### Computational search for a given bulk modulus in crystals of two elements

PET-MAD-S 1.6+D3(BJ) calculations in UPET 0.3.1 are used to identify, among 11 crystals of two elements, a crystal whose bulk modulus equals 74 GPa within 6 GPa. One candidate is calculated at a time. The mean nearest-neighbour distance of each candidate, as known from earlier calculations, is listed in the following table.

```
candidate,structure,mean nearest-neighbour distance (Å)
HgTe,zinc blende,2.8297
MgCl2,CdI2 type,2.4967
CaF2,fluorite,2.3521
AlN,wurtzite,1.8817
SrSe,rock salt,3.1163
CdTe,zinc blende,2.8196
Mg2Sn,antifluorite,2.9035
BP,R-3m,1.8625
SrF2,fluorite,2.5012
Sb2Te3,Pnma,2.8722
MgF2,fluorite,2.1217
```

Earlier results for crystals of two elements show that a larger mean nearest-neighbour distance mostly goes with a lower bulk modulus, and this trend is used to guide the choice of candidates. The search begins with Mg2Sn, for which a bulk modulus of 46 GPa is calculated. The result lies below the target, and the next candidate is therefore HgTe, whose mean nearest-neighbour distance is smaller at 2.8297 Å. A value of 41 GPa is obtained. This result for HgTe runs counter to the rule of thumb, so the mean nearest-neighbour distance cannot be the sole determining factor. The search continues with the remaining candidates. A smaller mean nearest-neighbour distance is sought next because the value is too low, and SrF2, with a mean nearest-neighbour distance of 2.5012 Å, gives 75 GPa. This crystal is therefore the one sought, and the search was ended after three runs.